Among 12 crystals that contain titanium, we look for one whose formation energy equals -3.2498 eV/atom, within 0.1000 eV/atom, calculating one candidate after another with LDA in Quantum ESPRESSO.

The mean atomic mass of each candidate is already known and appears in the table below.

\begin{tabular}{lrr}
\hline
candidate & structure & mean atomic mass (u) \\
\hline
TiNbO4 & Cmmm & 34 \\
TiO2 & rutile & 27 \\
Hf2TiTaO8 & Pmmm & 59 \\
TiZn6W & P4/mmm & 78 \\
BaTiS3 & Amm2 & 56 \\
TiTaSi2 & P4/mmm & 71 \\
HfTiGeO6 & P3m1 & 44 \\
La2TiRuO6 & Fm-3m & 52 \\
TiNiGe & Pnma & 60 \\
BaSrZrTiO6 & Pmmm & 46 \\
Ba2TiNbS6 & P-3m1 & 61 \\
Cs2TiI4BrCl & Cm & 104 \\
\hline
\end{tabular}

The choice follows a trend in earlier results for crystals that contain titanium: where the mean atomic mass is higher, the formation energy is mostly higher as well.

The search begins with TiO2. Its formation energy comes out at -3.4277 eV/atom.

Since the value is too low, the next choice is HfTiGeO6, with a higher mean atomic mass of 44 u. The calculation returns -2.8112 eV/atom.

A linear estimate from the last two results points to a mean atomic mass near 32 u. The closest remaining candidate is TiNbO4, at 34 u, and it yields -3.1812 eV/atom.

The search therefore ends with this crystal as the one sought.